Which of 12 crystals of space group Cc has a formation energy of -2.416 eV/atom, within 0.090 eV/atom? We calculate the formation energy with PBE in VASP, one candidate at a time.

From earlier calculations we already know the volume per atom of every candidate. Here they are:

| candidate | volume per atom (Å³) |
|---|---|
| YNbCd2O6 | 15.4 |
| Cu3I2Br | 26.5 |
| AlGaO3 | 13.2 |
| HfGeN2O | 17.5 |
| In3SbP2 | 29.4 |
| NbSnBi | 23.8 |
| InP3O9 | 13.9 |
| Ge2SnN4 | 12.8 |
| GaP3O9 | 12.6 |
| HfCO4 | 14.7 |
| AlP3O9 | 12.2 |
| Si2CSO | 16.1 |

To choose the next candidate, we use a trend seen in earlier results for crystals of space group Cc: those with a larger volume per atom mostly have a higher formation energy.

1. We start with HfGeN2O. Its formation energy is -1.278 eV/atom.
2. Since we are above the target, we move to a smaller volume per atom and try AlP3O9, with a volume per atom of 12.2 Å³. This gives -2.353 eV/atom.

That meets the target of -2.416 eV/atom within the tolerance, so this is the crystal we wanted.